**Finding a crystal with a set Debye temperature among crystals that contain silicon**

To find a Debye temperature of 363.1 K, within 10.0 K, among 12 crystals that contain silicon, we calculate the Debye temperature of single candidates in turn, with PBE in VASP 6.6.1.

The mean nearest-neighbour distance of each candidate is known from earlier calculations and is listed below.

\begin{tabular}{lrr}
\hline
candidate & structure & mean nearest-neighbour distance (Å) \\
\hline
TaMoSi2 & R-3m & 2.52 \\
Hf4SiGeSn2O16 & Pmmm & 1.96 \\
SiO2 & Pna2\_1 & 1.62 \\
Si5Sn3 & P-43m & 2.49 \\
NiRuSi4 & P4/mmm & 2.37 \\
Zn4SiSnO8 & F-43m & 1.90 \\
Si5SnC6 & P31m & 1.92 \\
TiSiC2 & P-4m2 & 1.95 \\
Rb2SiF6 & Fm-3m & 2.02 \\
SiSn & wurtzite & 2.62 \\
SiGe & wurtzite & 2.42 \\
Mg6SiGeSn & Imm2 & 2.79 \\
\hline
\end{tabular}

To choose the next candidate, we use a trend seen in earlier results for crystals that contain silicon: where the mean nearest-neighbour distance is larger, the Debye temperature is mostly lower.

1. First we calculate Zn4SiSnO8 and find 396.5 K.
2. Too high, then, and so the next candidate should have a larger mean nearest-neighbour distance. We take Hf4SiGeSn2O16 (1.96 Å) and find 524.5 K.
3. The result for Hf4SiGeSn2O16 moved away from the target, against the rule of thumb, so the mean nearest-neighbour distance is not all that counts. We continue the search. Since we are above the target, we choose a crystal with a larger mean nearest-neighbour distance. NiRuSi4, at 2.37 Å, gives 401.7 K.
4. Joining the last two results by a straight line, we expect the target at a mean nearest-neighbour distance near 2.50 Å. The closest remaining candidate is Si5Sn3 (2.49 Å), which gives 359.8 K.

The search is finished, since this crystal comes close enough to 363.1 K. It took four runs.